# Picking a crystal by its density of states near the Fermi level: a look at crystals of space group Cm

The search is for one of 11 crystals of space group Cm with a density of states near the Fermi level of 0.31 states/eV per atom, give or take 0.02 states/eV per atom. Each candidate is calculated in turn with PBEsol in Quantum ESPRESSO 7.5. The mean nearest-neighbour distance of every candidate is known from previous calculations. Here they are:

| candidate | mean nearest-neighbour distance (Å) |
|---|---|
| Si2GeC | 2.02 |
| Hf2Ti3C2N3 | 2.16 |
| Nb5Se3S | 2.56 |
| B4PN3 | 1.63 |
| AlB2AsN2 | 1.62 |
| CoNi2Cu3 | 2.40 |
| WMoP3N | 2.05 |
| AuHgPbP2 | 2.49 |
| InB4Sb5 | 2.32 |
| Al2AsN | 2.05 |
| AlGa3As2N2 | 2.07 |

Previous results give us a rule of thumb for crystals of space group Cm. When their mean nearest-neighbour distance is larger, their density of states near the Fermi level is mostly higher too, and this guides the choice. Our first calculation, for Nb5Se3S, gives 0.53 states/eV per atom. That is too high, so the next pick has a smaller mean nearest-neighbour distance: CoNi2Cu3, at 2.40 Å. It gives 1.33 states/eV per atom. CoNi2Cu3 breaks the rule of thumb. Its result lies further from the target, which shows that the mean nearest-neighbour distance alone does not decide the outcome. Being too high, the result led to the choice of B4PN3, a crystal with a smaller mean nearest-neighbour distance of 1.63 Å, which yielded 0.18 states/eV per atom. The result is below the target, so we turn to a crystal with a larger mean nearest-neighbour distance, namely WMoP3N (2.05 Å), which gives 0.17 states/eV per atom. So WMoP3N went the wrong way. The rule of thumb does not always hold, and the mean nearest-neighbour distance is only part of the picture. Since the value falls short, we look for a larger mean nearest-neighbour distance and choose Hf2Ti3C2N3, with 2.16 Å. Its result is 0.30 states/eV per atom. That matches the target of 0.31 states/eV per atom, so this crystal is the one the search was after.